Task: among 11 crystals of space group R3m that contain phosphorus, find one with a minimum direct gap of 0.8 eV ± 0.1 eV. Each candidate is calculated separately with PBE+D3 in CP2K.

Previous calculations provide the formation energy for each candidate, shown in the table.

| candidate | formation energy (eV/atom) |
|---|---|
| Al5Ga2As5P2 | -0.50 |
| Al2In3As4P | -0.34 |
| Al3GaAs2P2 | -0.53 |
| Al5B2As5P2 | -0.25 |
| GaAlP2 | -0.59 |
| Al5In2As5P2 | -0.44 |
| Al2AsP | -0.57 |
| Al4As3P | -0.54 |
| Al4Sb3P | -0.24 |
| Ga2AsP | -0.41 |
| AlIn3SbP3 | -0.25 |

Earlier results for crystals of space group R3m that contain phosphorus show that those with a higher formation energy mostly have a smaller minimum direct gap. This guides the choice of candidates.

The calculation for GaAlP2, the first candidate, yields 1.8 eV. Above the target. Next is Ga2AsP, whose formation energy is higher at -0.41 eV/atom, with a result of 0.8 eV. The crystal fits the target 0.8 eV. The search is finished.